Search over biaxial strain in the (0001) plane for the minimum direct gap of Ga4In4Se7S (P3m1)

This search looks for the biaxial strain in the (0001) plane that gives Ga4In4Se7S (P3m1) a minimum direct gap of 0.939 eV, with a tolerance of 0.030 eV. All runs use r2SCAN+D3(BJ) in VASP. The available settings are limited to -1.5, -0.75, 0, +0.75 and +1.5 %.

Starting at +0.75 % gives a value of 0.820 eV. This is too low, and one run does not show which way to go. A second run at -0.75 % gives 1.097 eV. A linear estimate points to roughly +0.11 %, so the next run is at the nearest setting, 0 %. It gives 0.953 eV. This is within the tolerance. The search ends after three runs.